The density of BaO (rock salt) is to be brought to 6.145 g/cm³, within 0.050 g/cm³, by choosing the share of Ba replaced by Sr. The calculations use the unnamed code with PBEsol. Calculations can be done at 0, 25, 50, 75 and 100 % and at no other setting.

The first run, at 25 %, gives 5.904 g/cm³. Too low as it stands, the result leaves the direction open, so a second run is made at 50 %, giving 5.649 g/cm³. A straight line through the two latest results crosses the target near 1 %. The closest available setting is 0 %, and it yields 6.155 g/cm³. This agrees with 6.145 g/cm³ to within the tolerance, and the search is complete.